**Screening crystals that contain barium for a given longitudinal speed of sound**

We have 9 crystals that contain barium and want one with a longitudinal speed of sound of 2.487 km/s, give or take 0.090 km/s. The longitudinal speed of sound is calculated with PET-OMAD-S, using UPET, for one crystal at a time. For every candidate we already know the mean atomic mass, as the following table shows.

```json
[
  {"candidate": "BaS3", "structure": "P-42_1m", "mean atomic mass (u)": 58.4},
  {"candidate": "BaSrFe4P4", "structure": "Cmmm", "mean atomic mass (u)": 57.2},
  {"candidate": "BaAgAs", "structure": "P6_3/mmc", "mean atomic mass (u)": 106.7},
  {"candidate": "Ba2SrHg3", "structure": "P-3m1", "mean atomic mass (u)": 160.7},
  {"candidate": "Ba2PCl", "structure": "R-3m", "mean atomic mass (u)": 85.3},
  {"candidate": "BaSr2Hg3", "structure": "P-3m1", "mean atomic mass (u)": 152.4},
  {"candidate": "BaSrO2", "structure": "P-6m2", "mean atomic mass (u)": 64.2},
  {"candidate": "BaCd2Sb2", "structure": "P-3m1", "mean atomic mass (u)": 121.1},
  {"candidate": "BaGa3Pt", "structure": "I4mm", "mean atomic mass (u)": 108.3}
]
```

The search is guided by a trend seen in earlier results for crystals that contain barium, where a higher mean atomic mass mostly goes with a lower longitudinal speed of sound.

We start with BaAgAs. Its longitudinal speed of sound is 3.653 km/s.

The result is above the target, so the next candidate should have a higher mean atomic mass. We take BaSr2Hg3, whose mean atomic mass is 152.4 u, and get 2.513 km/s.

That is within the tolerance, so this crystal is the one we wanted.